The search covers 15 sheets that contain tellurium. Interlayer binding energy is calculated successively with rev-vdW-DF2 in VASP until a value within 0.01 J/m² of 0.36 J/m² is found. Table: layer spacing per candidate, from earlier calculations.

```
candidate	form	layer spacing (Å)
MoTeSe	turned 180°, Te over Se	7.4074
PbSb2Te4	parallel, Te over Te	15.0934
CdSiTe2Se	parallel, Te over Si	10.3603
NbTeSe	parallel, Se over a hollow	6.6665
WTeSe	turned 180°, Se over a hollow	6.9399
WTe2	turned 180°, Te over W	7.0529
HgPbTe2	parallel, Te over Hg	8.4815
Ti2PTe2	turned 180°, Te over Te	10.2767
CoTe2	parallel, Te over Te	6.0109
MoTe2	parallel, Te over a hollow	7.0440
GeBiSbTe4	parallel, Te over Ge	14.3525
Sc2GeTe2Se2	parallel, Se over Te	14.5843
PtTe	turned 180°, Te over Pt	7.0444
GeBi2Te3Se	turned 180°, Te over Bi	14.0355
Cr2TeSe2	turned 180°, Te over Cr	9.3193
```

Among sheets that contain tellurium, a larger layer spacing has mostly gone with a lower interlayer binding energy in earlier results, and the search uses this.

1. The first candidate is GeBi2Te3Se. Its interlayer binding energy is 0.33 J/m².
2. Since the value is below the target, CdSiTe2Se is chosen for its smaller layer spacing (10.3603 Å). Result: 0.32 J/m².
3. The result for CdSiTe2Se moved away from the target, contrary to the rule of thumb. Layer spacing is therefore not the only factor. Since the value is below the target, Cr2TeSe2 is chosen for its smaller layer spacing (9.3193 Å). Result: 0.35 J/m².

This is the crystal being searched for, and the search ends.